To find which of 9 films with (001) faces reaches a work function of 4.785 eV (within 0.040 eV), I calculated candidates one after the other using PBEsol in GPAW.

From calculations done before, the mean nearest-neighbour distance of each candidate is as follows:

```
candidate        crystal structure                     film  mean nearest-neighbour distance (Å)
Ni2Cu3(001)                   Immm                   12.4 Å                               2.4574
AlAu(001)                     Pnma                    6.3 Å                               2.5571
NbGaSi2(001)                  P2_1                    5.0 Å                               2.5455
Mn2AgPdAs2(001)              P-4m2                   13.0 Å                               2.6440
MgAl2Cu(001)                  Cmcm                    3.5 Å                               2.5214
AuSn4(001)                       –  10 Å, Sn at the surface                               2.7759
TaAlSi(001)                      –   8 Å, Al at the surface                               2.6696
CaBi2(001)                    Cmcm                    9.0 Å                               3.1138
CoCuTe4(001)                P2_1/c                    9.5 Å                               2.5126
```

To choose, I relied on what earlier results show for films with (001) faces: where the mean nearest-neighbour distance is larger, the work function is mostly smaller.

CoCuTe4(001) came first and gave 4.619 eV.

Too low, so I picked Ni2Cu3(001), whose mean nearest-neighbour distance of 2.4574 Å is smaller. Its result was 4.811 eV.

Since this is within the tolerance, this crystal is the answer, found after two runs.